Finding the biaxial strain in the (001) plane that gives Ni2PdPtSi4 (Pm) a specified density

The task is to find the biaxial strain in the (001) plane at which the density of Ni2PdPtSi4 (Pm) reaches 7.86 g/cm³, within 0.01 g/cm³. This is answered by calculations with PBE in VASP. The settings for which runs can be made are limited to -1.2, 0, +1.2 and +2.4 %. Values between or beyond these cannot be calculated.

The first run, at 0 %, gives 8.05 g/cm³. The current value is too high. It is known that stretching a crystal usually lowers its density, so the search continues with +1.2 %, which yields 7.95 g/cm³.

Drawing a straight line through the last two points puts the target near +2.3 %. The next run is therefore made at +2.4 %, the nearest available setting, and gives 7.86 g/cm³. The result agrees with the target of 7.86 g/cm³ within the tolerance, so the search is complete after three runs.